Target: a volume per atom of 12.07 Å³ ± 0.03 Å³ for MnAl2Co (P4/mmm). The setting varied is biaxial strain in the (110) plane, and each run is a PBEsol calculation in VASP. The available settings are limited to -2.4, -1.2, 0, +1.2 and +2.4 %.

The first run, at 0 %, gives 11.77 Å³.

It is known that stretching a crystal usually gives it more volume. As the value at this point was too low, +2.4 % was chosen next and returned 12.07 Å³. The value is accepted, being within the tolerance, and the search ends.